Reaching a target mean nearest-neighbour distance in TiSe2 (CdI2 type) by varying the biaxial strain in the (0001) plane

Which biaxial strain in the (0001) plane gives TiSe2 (CdI2 type) a mean nearest-neighbour distance of 2.5310 Å, within 0.0010 Å? We find out by calculation with PBE+D3(BJ) in VASP. Only the settings -1.5, -0.75, 0, +0.75 and +1.5 % are open to us.

First run: at 0 %, the result is 2.5409 Å. At this point the value is too high. A known fact helps here: stretching a crystal usually moves its atoms apart. It points the search toward -1.5 %. The value for -1.5 % is 2.5311 Å. The target was 2.5310 Å. This result lies within the tolerance, so we stop after two runs.